**Finding the biaxial strain in the (100) plane that gives SnCl2 (Pnma) a chosen band gap**

The aim is to find the biaxial strain in the (100) plane at which SnCl2 (Pnma) has a band gap of 3.02 eV, within 0.01 eV. Each run is a rev-vdW-DF2 calculation in Quantum ESPRESSO. A run can be set up at 0, +1.5, +3 and +4.5 %, but not at any other setting.

The first setting is 0 %, and it gives 3.07 eV. An end setting was tried first, and the value it gave lies above the target. The remaining candidates are therefore all on one side. +3 % is next and yields 3.02 eV. That meets the target within the tolerance, so the search finishes with two runs.